The aim is to establish the pressure for which the lattice parameter c of HfTaN2 (P-6m2) lies within 0.002 Å of 5.506 Å. To this end, runs at several settings were made with rSCAN in VASP 6.6.1. The available settings are restricted to 0, 2, 4, 6 and 8 GPa, and no intermediate values can be computed.

The first run, at 0 GPa, gives 5.551 Å. The next run uses 2 GPa and gives 5.540 Å. This setting was chosen because the value so far was too high, and pressure usually shortens the lattice parameters. Drawing a straight line through the two most recent results, one expects the target at roughly 8.2 GPa. At 8 GPa, the nearest setting to this, the value is 5.507 Å. The deviation from the target is within the tolerance, and the search ends here.